This search varies the biaxial strain in the (0001) plane for MoTe2 (P6_3/mmc) until its mean nearest-neighbour distance comes within 0.002 Å of 2.708 Å. Each run uses LDA in CP2K. Runs are possible only at 0, +1.5, +3 and +4.5 %.

We start at +3 % and get 2.730 Å. Because stretching a crystal usually moves its atoms apart, a value that is too high calls for a step toward +1.5 %. That run yields 2.719 Å.

A straight line through the last two runs reaches the target near 0.0 %. The nearest available setting is 0 %, which gives 2.708 Å. At 0 %, with 2.708 Å, the target of 2.708 Å is met. The search takes three runs.